We search 14 crystals that contain manganese for one whose formation energy equals -0.390 eV/atom within 0.060 eV/atom. Each candidate requires a calculation with PBEsol, carried out in VASP. The candidates and their known mean atomic mass are as follows.

| candidate | structure | mean atomic mass (u) |
|---|---|---|
| Mn2NiAgSb2 | R3m | 86.66 |
| MnNiO3 | R3 | 32.33 |
| MnGeTeSe | R3m | 83.53 |
| NbMnAlCo | F-43m | 58.44 |
| Mn2CdSnO6 | P-3m1 | 43.70 |
| BaSr2Mn3O9 | P-3m1 | 41.42 |
| Mn3Sn | I4/mmm | 70.88 |
| MnIn2AgS4 | I-42m | 65.09 |
| MnCdAu2Cl6 | R3 | 77.40 |
| MnCoAg2O4 | P-6m2 | 49.20 |
| MnFeCoNi9 | P4mm | 58.16 |
| LaMnZn2 | P4/mmm | 81.15 |
| MnInFeCo | F-43m | 71.13 |
| TiMnGa2 | Cmmm | 60.56 |

Earlier results for crystals that contain manganese show that those with a higher mean atomic mass mostly have a higher formation energy. This guides the choice of the next candidate.

We begin with Mn2CdSnO6, which gives -1.488 eV/atom. The value is below the target, which points to a higher mean atomic mass. Accordingly, Mn3Sn (mean atomic mass 70.88 u) is calculated and gives 0.059 eV/atom. According to a straight line through the last two points, the target lies at a mean atomic mass of about 62.99 u. The remaining candidate closest to this is MnIn2AgS4 (65.09 u), giving -0.402 eV/atom. Since this is within the tolerance, this crystal is the one that was looked for.